This section describes a search for the pressure that brings the volume per atom of ReWO6 (P4/mmm) to 13.090 Å³, with a tolerance of 0.020 Å³. All runs use PET-MAD-S 1.6 in UPET. Calculations can be performed only at 0, 3, 6 and 9 GPa.

The search is started at 0 GPa, where 13.409 Å³ is found.

The next setting is 6 GPa, since the value so far is too high and pressure lowers the volume per atom. The run with 6 GPa returns 13.091 Å³. The search therefore ends, the target of 13.090 Å³ having been reached within the tolerance after two runs.